For Mn3Co3Pt2 (P4mm), the biaxial strain in the (001) plane is varied until the net spin moment per atom equals 2.054 μB within 0.005 μB. All runs use PBEsol in FLEUR. The crystal structures had been relaxed with a different method, PBE, before these calculations. Runs can be performed at the following settings only: -2, -1, 0, +1 and +2 %.

At 0 %, the first result is 2.035 μB.
The result falls short of the target. To learn the direction, a second run is made at -2 %. It gives 1.971 μB.
The last two runs, joined by a straight line, point to about +0.6 %. At +1 %, the nearest available, 2.051 μB is obtained.
This is within the tolerance of the target, and the search ends.